We ask at which biaxial strain in the (0001) plane the mean nearest-neighbour distance of Zn3Hg3Te5Se (P3m1) reaches 2.6840 Å, within 0.0009 Å, and answer with r2SCAN calculations in VASP. Runs are available at 0, +0.5, +1 and +1.5 % and at no other setting.

The search begins at 0 %, which gives 2.6771 Å. With the value too low, the study turns to the side that the physics favours, because stretching a crystal usually moves its atoms apart. It runs +1 % and obtains 2.6864 Å. Since the results at 0 % and +1 % bracket the target, the next run uses +0.5 %, which lies between them, and yields 2.6819 Å. No available setting meets the tolerance. The neighbouring settings +0.5 % and +1 % bracket the target of 2.6840 Å, yet both miss it. Of the two, +0.5 % comes closest at 2.6819 Å. Linear interpolation places the target at about +0.73 %.